The task is to find, among 9 crystals that contain indium, one whose minimum optical phonon frequency is 53.63 cm⁻¹ within 2.00 cm⁻¹. Calculations use r2SCAN+D3(BJ) in GPAW 26.7.0, one crystal at a time.

The table lists the bulk modulus of every candidate, taken from earlier calculations.

```
candidate         bulk modulus (GPa)
GaIn3Te4 (P3m1)                22.52
AlGaInSb3 (P3m1)               52.30
InP (wurtzite)                 71.38
AlGaInP3 (P3m1)                84.18
LiInS2 (I-42d)                 42.73
GaIn3Se4 (P3m1)                27.63
In4Se3S (P3m1)                 28.87
LaInTe3 (P3m1)                 27.16
GaInS2 (P-6m2)                 34.16
```

Guide for crystals that contain indium, from earlier results: a higher bulk modulus mostly comes with a higher minimum optical phonon frequency.

GaIn3Te4 is run first and yields 16.58 cm⁻¹.

Too low. Next comes AlGaInSb3, with a higher bulk modulus of 52.30 GPa, giving 26.08 cm⁻¹.

That is too low, so a crystal with a higher bulk modulus is next: InP, at 71.38 GPa. It gives 53.57 cm⁻¹.

This is the crystal the search was for, and no further candidate is checked.